We searched for the pressure that brings the density of MgCl2 (R-3m) to 2.50 g/cm³ within 0.02 g/cm³, calculating each setting with PBE+D3(BJ) in VASP 6.6.1. Calculations are available only at 0, 1, 2 and 4 GPa, so the answer is limited to these settings.

The first run, at 0 GPa, gives 2.38 g/cm³.

It is known that pressure raises the density. As the value so far is too low, the search turned to 1 GPa, where the result was 2.49 g/cm³. This is within the tolerance, which ends the search after two runs.